Adjusting the biaxial strain in the (110) plane to obtain a chosen density for NaLaSn2O6 (I-42m)

The aim is to find the biaxial strain in the (110) plane at which the density of NaLaSn2O6 (I-42m) reaches 6.368 g/cm³, within 0.020 g/cm³. Calculations with MACE-MPA-0 in MACE are used to answer this. Runs can be performed at -2, -1, 0, +1 and +2 %, and at no settings in between.

At 0 %, the first calculation gives a value of 6.197 g/cm³.

At this point the result is too low. It is known that stretching a crystal usually lowers its density. This points the search toward −1 %, where the value is 6.278 g/cm³.

A linear estimate from the last two results places the target near −2.1 %, so the next run is at −2 %, the closest available setting. It yields 6.358 g/cm³.

This is within the tolerance of the target, so the search ends here.

For reference, the runs described so far are listed below in the order of calculation.

```
strain (%)  density (g/cm³)
0                     6.197
−1                    6.278
−2                    6.358
```